Problem: for MoSn2 (P6_222), which share of Mo replaced by W brings the lattice parameter c to 7.404 Å within 0.003 Å? Each trial is a PET-OMAD-S calculation in UPET. We may compute the crystal at 0, 33.3, 66.7 and 100 % and at no other setting.

We begin at 0 % and obtain 7.373 Å.

The first run, at an end of the range, falls short, so the remaining candidates all lie on one side of it. The next, 33.3 %, yields 7.388 Å.

The last two runs, joined by a straight line, meet the target at about 69 %. At 66.7 %, the nearest setting, the result is 7.405 Å.

This is within the tolerance, and the search stops here, after three runs.

All runs described above appear in the table below, in the sequence in which they were carried out.

| share replaced (%) | c (Å) |
|---|---|
| 0 | 7.373 |
| 33.3 | 7.388 |
| 66.7 | 7.405 |